The thickness of a film with (0001) faces needed for a chosen net spin moment per atom in Fe2Ni (P-3m1)

For Fe2Ni (P-3m1), which thickness of a film with (0001) faces brings the net spin moment per atom to 2.066 μB, within 0.005 μB? We calculate it with PBE, using GPAW. The available runs are at 4.9, 7.4, 9.8 and 12.3 Å only.

The first calculation is at 4.9 Å, and it gives 2.149 μB.

The first run used an end of the available range and gave a value above the target. Only settings on one side remain, so 7.4 Å is run next. It gives 2.077 μB.

That step went the right way but not far enough, so we go on to 9.8 Å. It gives 2.063 μB.

This is close enough to 2.066 μB, within the tolerance. The search ends after three runs.